This search looked for the share of Se replaced by S that gave CdSe (wurtzite) a transverse speed of sound of 1.672 km/s, within 0.010 km/s. The transverse speed of sound was calculated with PBEsol, using VASP. Calculations could be done only for the settings 0, 25, 50, 75 and 100 %, and no values between or beyond these were available.

The first run, at 75 %, gave 1.803 km/s.

The value was above the target. Since one run could not show the direction, a second run was made at 25 %, which gave 1.669 km/s.

This met the target of 1.672 km/s within the tolerance, so the search was complete.

Interpolating between the runs, exactly 1.672 km/s would have been reached at about 26.1 %.